Goal: find the biaxial strain in the (0001) plane at which Mn5Si3 (P6_3/mcm) has an in-plane stress of 13.71 GPa within 1.00 GPa, using PBE calculations in SIESTA. Sampling is restricted to -3, -1.5, +1.5 and +3 %, with nothing in between.

The search begins at +1.5 %, with a result of 7.10 GPa.

The value so far is too low. Since more stretching needs more tensile stress, the next run moves to +3 %, which gives 13.74 GPa.

The target of 13.71 GPa is met within the tolerance, and the search is complete after two runs.

By interpolation, the setting for exactly 13.71 GPa is roughly +2.99 %.